## Locating the biaxial strain in the (0001) plane at which Ge2Sb2Te5 (P-3m1) attains a prescribed minimum direct gap

Calculations with rVV10 in the unnamed plane-wave code are used to determine the biaxial strain in the (0001) plane at which Ge2Sb2Te5 (P-3m1) attains a minimum direct gap of 0.328 eV, to within 0.005 eV. Runs are possible at no settings other than 0, +1, +2 and +3 %, so the question can be answered only to within the spacing of this set.

Starting at 0 %, one obtains 0.371 eV. The search began at an end of the available settings, where the result proved too high. With every remaining option on the opposite side, the natural next step was +2 %, and it produced 0.294 eV. On a linear estimate based on the last two runs the target lies at roughly +1.1 %. Of the settings available, +1 % comes closest, and there the result is 0.331 eV. That meets the target. The setting sought is +1 %, with a result of 0.331 eV, found in three runs.